The question here is at which biaxial strain in the (0001) plane the volume per atom of Cd2TeSe (R3m) reaches 31.861 Å³, within 0.090 Å³. I answered it with PET-OMat-S calculations in UPET. I should say that runs are possible at -3, -1.5, 0 and +1.5 % and at nothing in between.

The first setting tried was 0 %, and it gave 33.066 Å³. Up to now the value is too high. It is known that stretching a crystal usually gives it more volume. Following that, the search moves on to -1.5 %, where the result is 32.472 Å³. A straight line through the last two runs reaches the target at about -3.0 %. The nearest setting available is -3 %, which gave 31.866 Å³. That meets the target within the tolerance, so there was no need to go further. In all, the search used three runs.